Goal: among 13 crystals of four elements, find one with a volume per atom of 12.299 Å³ within 0.400 Å³. The volume per atom is computed with MACE-MPA-0 in MACE 0.3.16 for one candidate after another. The mean atomic mass of each candidate is known in advance, as listed here.

| candidate | structure | mean atomic mass (u) |
|---|---|---|
| KLaTi2O6 | I-42m | 36.97 |
| HfCr2CN2 | I4/mmm | 53.75 |
| Zr2Pt2SiGe3 | Pmm2 | 102.32 |
| LiAlPb2O6 | P-31m | 54.43 |
| LaY3Al4O12 | Im-3m | 35.28 |
| NaHf2BiO6 | P4mm | 68.49 |
| V3Co2NiSi3 | P3m1 | 45.96 |
| Hf2Ti5NbSi8 | Pmm2 | 57.12 |
| Ba2ScNbO6 | Amm2 | 50.85 |
| Lu2YAlN | P4/mmm | 95.97 |
| Ba2ZnOsO6 | Fm-3m | 62.63 |
| MgAg2GeSe4 | Ama2 | 78.57 |
| TiAlCuPt | F-43m | 83.37 |

Among crystals of four elements, a higher mean atomic mass has mostly gone with a larger volume per atom in earlier results, so I chose the next candidate on that basis.

The first calculation, for NaHf2BiO6, gives a volume per atom of 14.346 Å³. Above the target, so next comes Hf2Ti5NbSi8, whose mean atomic mass is lower at 57.12 u. It gives 15.602 Å³. This is against the rule of thumb: Hf2Ti5NbSi8 lies further from the target than before. Other factors besides mean atomic mass play a part, so I keep searching. Since the result is above the target, I picked a crystal with a lower mean atomic mass: V3Co2NiSi3, at 45.96 u. It gives 13.653 Å³. A linear estimate from the last two results points to a mean atomic mass near 38.21 u. The closest remaining crystal is KLaTi2O6, at 36.97 u, which gives 12.096 Å³. KLaTi2O6 meets the target with 12.096 Å³, after four runs.